### Picking out one of the films with (10-10) faces that contain sulfur by its ionisation energy

The search covers 10 films with (10-10) faces that contain sulfur, looking for an ionisation energy of 6.950 eV within 0.070 eV, and each candidate is calculated individually with HSE06@PBE in GPAW 26.7.0. Before these calculations, all structures had been relaxed with PBEsol. For each candidate, the band gap is known from previous calculations and is shown below.

<table>
<tr><th>candidate</th><th>crystal structure</th><th>film</th><th>band gap (eV)</th></tr>
<tr><td>ZnS(10-10)</td><td>wurtzite</td><td>16.4 Å</td><td>3.48</td></tr>
<tr><td>PbSnS2(10-10)</td><td>R-3m</td><td>7.1 Å</td><td>1.24</td></tr>
<tr><td>Pb6SeS5(10-10)</td><td>P-3m1</td><td>7.3 Å</td><td>1.50</td></tr>
<tr><td>CdHgS2(10-10)</td><td>P6_3mc</td><td>10.8 Å</td><td>1.49</td></tr>
<tr><td>Si5S2O8(10-10)</td><td>–</td><td>7 Å, S at the surface</td><td>2.63</td></tr>
<tr><td>CdS(10-10)</td><td>wurtzite</td><td>3.6 Å</td><td>2.92</td></tr>
<tr><td>Zn4Se3S(10-10)</td><td>–</td><td>14 Å, S at the surface</td><td>2.77</td></tr>
<tr><td>Zn2TeS(10-10)</td><td>–</td><td>7 Å, S at the surface</td><td>2.75</td></tr>
<tr><td>Al6SeC3S2(10-10)</td><td>–</td><td>10 Å, Al at the surface</td><td>2.42</td></tr>
<tr><td>GaInS3(10-10)</td><td>R32</td><td>7.4 Å</td><td>2.41</td></tr>
</table>

The choice of candidates is guided by earlier results for films with (10-10) faces that contain sulfur, in which a larger band gap has mostly gone together with a higher ionisation energy.

Si5S2O8(10-10) was calculated first and gives an ionisation energy of 7.408 eV. As the result lies above the target, the search continues with GaInS3(10-10), where the band gap is smaller at 2.41 eV, and obtains 6.992 eV. This is the crystal we were looking for, so the search stops here.